For La2SO6 (C2/c), which thickness of a film with (001) faces brings the ionisation energy to 5.19 eV, give or take 0.03 eV? We find out by running LDA in CP2K. For the structures, we relied on a prior relaxation with PBE. Only the settings 4, 8.1, 12.1 and 16.1 Å can actually be computed here.

A first run at 4 Å comes out at 5.63 eV. We started at the edge of the range and landed too high. From here the search can only go one way, so we try 12.1 Å. This gives 5.14 eV. Between 4 Å and 12.1 Å lies the answer, so we go to 8.1 Å next. The result is 5.21 eV. That is within the tolerance, so the search ends here after three runs.